Out of 12 crystals that contain magnesium, we look for a crystal whose effective electron mass comes to 0.272 mₑ, allowing 0.020 mₑ. Its effective electron mass is computed candidate by candidate with LDA in CP2K.

The minimum direct gap of every candidate is already known from earlier calculations, as the following table shows.

\begin{tabular}{lrr}
\hline
candidate & structure & minimum direct gap (eV) \\
\hline
Mg5Te4S & R3m & 1.611 \\
Mg3HgF8 & Pmmm & 2.796 \\
MgZn3Se4 & R3m & 1.323 \\
Mg5Se4S & R3m & 2.318 \\
MgSiAs2 & Pna2\_1 & 1.668 \\
MgSe & rock salt & 2.346 \\
MgH2O2 & P-3m1 & 4.510 \\
MgAlGa3CdSe8 & R3m & 0.555 \\
Mg3ZnSe4 & R-3m & 0.996 \\
MgGeO3 & Pnma & 3.302 \\
Mg3CdF8 & Cmmm & 5.079 \\
MgZn4CdS6 & R3m & 1.522 \\
\hline
\end{tabular}

Since earlier results for crystals that contain magnesium show that a larger minimum direct gap mostly goes with a larger effective electron mass, the minimum direct gap of each candidate serves as a guide in choosing which one to try.

The first candidate is Mg3HgF8, and its effective electron mass comes out as 0.636 mₑ. Since the value lies above the target, we turn to a crystal with a smaller minimum direct gap, namely MgAlGa3CdSe8 with 0.555 eV, and obtain 0.069 mₑ. Drawing a straight line through the two latest results, we expect the target near a minimum direct gap of 1.357 eV. The closest remaining candidate is MgZn3Se4 (1.323 eV), which yields 0.101 mₑ. That result is too low, so a crystal with a larger minimum direct gap comes next: Mg5Se4S, whose minimum direct gap is 2.318 eV. It gives 0.185 mₑ. Because the last value is too low, the next candidate should have a larger minimum direct gap. MgSe, at 2.346 eV, is chosen and yields 0.269 mₑ. Because this result meets the target of 0.272 mₑ within the tolerance, this crystal is the one the search was after.